Target: a band gap of 1.50 eV for Ge (P6_3/mmc), within 0.06 eV. Calculations with HSE06 in VASP search over thickness of a hydrogen-capped film with (11-20) faces. Structures were relaxed beforehand with PBEsol. Only the settings 6, 8, 10 and 12 Å are available for runs.

Starting at 8 Å gives 2.05 eV. The value exceeds the target, and the right direction is not yet clear. At 12 Å, the result is 1.49 eV. This is within tolerance of the target, 1.50 eV, and the search ends after two runs.